# Choosing a crystal with a set minimum direct gap from a group of crystals that contain silicon

I wanted to find out which of 11 crystals that contain silicon had a minimum direct gap of 2.66 eV, within 0.10 eV. The candidates were calculated one at a time with PW91 in SIESTA. Before these calculations, all structures had been relaxed with PBE.

For all candidates, the mean atomic mass was already available, as shown in the table.

```
candidate           mean atomic mass (u)
Mg2SiSnN4 (I-4)                       31
Si9Ge5 (Cm)                           44
SiGe2 (Pmn2_1)                        58
Sc2CdSi2O8 (P-3c1)                    30
Si5Ge (P2/m)                          36
SiGeO4 (F-43m)                        27
Si4GeSn (Imm2)                        51
ZrSiO4 (F-43m)                        31
Si5Ge (P3m1)                          36
Si3Ge3N8 (Pm)                         30
SnSiO4 (F-43m)                        35
```

The choice was guided by earlier results for crystals that contain silicon, in which a higher mean atomic mass was mostly found together with a smaller minimum direct gap.

The first candidate was ZrSiO4, with a calculated minimum direct gap of 5.17 eV.

The value was too high. The next candidate therefore had a higher mean atomic mass: Si9Ge5, with 44 u, which gave 0.98 eV.

Since the result was below the target, I moved to a lower mean atomic mass and took SnSiO4 (35 u). This gave 2.66 eV.

This crystal was therefore the one sought, found after three runs.